## Finding the share of Sb replaced by As that gives Ga2SbP (P-4m2) a chosen lattice parameter b

We look for the share of Sb replaced by As that brings the lattice parameter b of Ga2SbP (P-4m2) to 5.6875 Å, allowing a tolerance of 0.0100 Å. The calculations use PBE in VASP 6.6.1. Calculations are available only at 0, 33.3, 66.7 and 100 %, so the answer has to be one of these settings.

Starting at 100 %, we find 5.6160 Å. Too low at the outermost setting: the remaining candidates all lie on one side. Moving to 66.7 %, we obtain 5.6909 Å. The result is therefore acceptable and no further runs are needed.